# Tuning the band gap of Zn2HgTe3 (P1) by adjusting the strain along [001] under uniaxial stress

For Zn2HgTe3 (P1), the aim is a band gap of 0.373 eV within 0.010 eV. The strain along [001] under uniaxial stress is varied, and each setting is calculated with r2SCAN in the unnamed plane-wave code. The available settings for this search are -2.4, -1.2, 0, +1.2 and +2.4 %, so the answer has to be taken from these alone.

The initial setting is 0 %, and it gives 0.509 eV. The first value is too high. A run at +2.4 % is needed to establish the direction, and it gives 0.369 eV. This lies within the tolerance, which completes the search.